Among 11 crystals of space group I4/mmm that contain sulfur, we look for a volume per atom of 27.896 Å³. A deviation of up to 0.300 Å³ is accepted. Candidates are calculated one by one with SevenNet-0, using SevenNet. Known in advance: the mean atomic mass of each candidate. Here it is:

| candidate | mean atomic mass (u) |
|---|---|
| La2CuS4 | 67.09 |
| Sr2ZnCu2S2O2 | 51.54 |
| Ga3SbS4 | 57.40 |
| Y2CuS4 | 52.80 |
| Ba3SO2 | 79.34 |
| Sc2CuS4 | 40.24 |
| Na2HgS2 | 62.14 |
| SrMg2Sn2S5 | 53.40 |
| Pb4SeS3 | 125.49 |
| Nd2CuS4 | 68.61 |
| Zr2Pb3S7 | 85.71 |

We use a trend from earlier results. In crystals of space group I4/mmm that contain sulfur, the volume per atom is mostly larger when the mean atomic mass is higher. We calculate SrMg2Sn2S5 first. It gives 23.445 Å³. Below the target. Next candidate: Ba3SO2, with a higher mean atomic mass of 79.34 u. Result: 26.542 Å³. From a straight line through the two most recent points, a mean atomic mass of about 90.68 u is expected to meet the target. Among those left, Zr2Pb3S7 (85.71 u) is nearest, and its result is 25.316 Å³. The result for Zr2Pb3S7 moved away from the target. This goes against the rule of thumb. So mean atomic mass is not all that counts. The search goes on. Since the result is too low, we choose a crystal with a higher mean atomic mass. This is Pb4SeS3, at 125.49 u. Its result is 27.848 Å³. So this is the crystal we were looking for.